## Matching a target minimum direct gap within crystals of space group P3m1

We calculate the minimum direct gap of 11 crystals of space group P3m1 one by one with HSE06@PBE in GPAW 26.7.0 until one reaches 1.935 eV within 0.060 eV. Before these calculations, PBEsol relaxes all crystal structures. We already know the mean atomic mass of all candidates, as the following table shows.

| candidate | mean atomic mass (u) |
|---|---|
| YGaN2 | 46.66 |
| Si7GeC8 | 22.83 |
| ZnBeSe2 | 58.08 |
| AlIn5As3P3 | 76.56 |
| CdSiCS | 46.14 |
| Mg4TeSeS2 | 45.99 |
| MgSiN2 | 20.10 |
| CaZn2O3 | 36.47 |
| SiGeSn4O8 | 50.25 |
| Mg3Zn2CdO6 | 34.34 |
| La2AsN | 91.69 |

Among crystals of space group P3m1, a higher mean atomic mass mostly goes with a smaller minimum direct gap, according to earlier results. The search uses this to pick candidates. Our first calculation, for MgSiN2, yields a minimum direct gap of 3.007 eV. We are above the target and move to a higher mean atomic mass: CdSiCS, at 46.14 u, yields 1.755 eV. A linear estimate from the last two results suggests a mean atomic mass of roughly 42.40 u. The closest remaining candidate is Mg4TeSeS2, with 45.99 u, whose calculation yielded 2.216 eV. With three runs complete, we find no crystal that meets the goal of 1.935 eV. The data and the guiding rule call for a mean atomic mass from 45.99 u to 46.14 u, and no untried candidate lies in that window. The closest we get is 1.755 eV, for CdSiCS.